Calculations with PBEsol in VASP 6.6.1 serve to determine the biaxial strain in the (100) plane at which TiAl (P4/mmm) reaches a Fermi velocity of 3.831 ×10⁵ m/s, within 0.008 ×10⁵ m/s. The accessible settings are limited to -2.4, -1.2, 0, +1.2 and +2.4 %, and no intermediate values can be run.

The search starts at 0 %, which gives 3.733 ×10⁵ m/s. Too low so far. With only one run the direction is unknown, so −1.2 % is tried next and gives 3.768 ×10⁵ m/s.

A straight line through the last two runs reaches the target at about −3.4 %. The nearest available setting is −2.4 %, which gives 3.833 ×10⁵ m/s. Here the result falls within the tolerance, which concludes the search.